The aim is to find the share of Se replaced by S at which MgCd4HgSe6 (Cm) has a formation energy of −0.639 eV/atom, to within 0.003 eV/atom. Calculations were carried out with AM05 in SIESTA. Results can be obtained at 0, 33.3, 50, 83.3 and 100 %, but not at intermediate or further settings.

Starting at 100 %, the calculation returns −0.682 eV/atom. The value from the first run, taken at an end of the range, was too low. Since the search cannot go further in that direction, it proceeds to 83.3 %, where the value is −0.667 eV/atom. From a linear estimate based on the last two runs, about 52 % is expected to give the target. The calculation is therefore run at 50 % and returns −0.648 eV/atom. A linear estimate from the last two results places the target near 34 %, so the next run is made at 33.3 %, yielding −0.638 eV/atom. The result is within the tolerance, so no further runs are needed. The search required four runs in total.